The question is at which pressure the mean nearest-neighbour distance of TiH2 (fluorite) reaches 1.8880 Å, within 0.0008 Å. I answer it with MACE-MPA-0 calculations in MACE. Keep in mind that the setup allows 0, 1.5, 3 and 4.5 GPa and nothing else.

The first result, at 0 GPa, is 1.9045 Å. The value so far is too high. Since pressure usually brings the atoms closer together, I move to 1.5 GPa, which gives 1.8988 Å.

A straight line through the last two runs reaches the target at about 4.3 GPa. The nearest setting available is 4.5 GPa, and it gives 1.8885 Å. So 4.5 GPa does it, with 1.8885 Å, after three runs.